Which of these 13 crystals that contain nitrogen has a band gap of 2.691 eV, within 0.100 eV? The band gap is calculated with G0W0@PBE in VASP 6.6.1, one candidate at a time. Before these calculations, all structures had been relaxed with PBEsol. To guide the choice, the mean atomic mass is known for all candidates:

| candidate | structure | mean atomic mass (u) |
|---|---|---|
| TiNF | half-Heusler | 27.0 |
| SiGeN2O | P2_1 | 28.9 |
| ScGa2N3 | P3m1 | 37.7 |
| SrTiN2 | P4/nmm | 40.9 |
| Sc5InN6 | P4/mmm | 35.3 |
| Sc2GaN3 | P3m1 | 33.6 |
| Y2GaN3 | I4/mmm | 48.3 |
| KMgScN2 | P-4m2 | 27.3 |
| Sc3InN4 | P4/mmm | 38.2 |
| Sc5GaN6 | P-6m2 | 31.5 |
| GaAlN2 | P4/mmm | 31.2 |
| MgGeN2 | R-3m | 31.2 |
| ScGaN2 | R-3m | 35.7 |

As a guide, earlier results show that crystals that contain nitrogen with a higher mean atomic mass mostly have a smaller band gap.

First up is Sc5InN6, with a result of 1.082 eV. To bring the value up, a crystal with a lower mean atomic mass is needed. KMgScN2, with a mean atomic mass of 27.3 u, gives 2.582 eV. The value falls short, so the search turns to TiNF, whose mean atomic mass is lower at 27.0 u. Its result is 2.633 eV. The result falls within the tolerance, so this crystal is the answer and no more candidates need checking.